At what biaxial strain in the (001) plane does HfTiCN (P4/mmm) reach a volume per atom of 10.555 Å³, within 0.010 Å³? I addressed this with a series of LDA calculations in VASP. Calculations can be carried out only at the following settings: 0, +0.5, +1 and +1.5 %.

The initial calculation at +0.5 % resulted in 10.634 Å³. Given that stretching a crystal usually gives it more volume, and that the value so far was too high, the appropriate next setting was 0 %. At this setting I found 10.548 Å³. This lies within the tolerance around the target of 10.555 Å³, so I ended the search after two runs.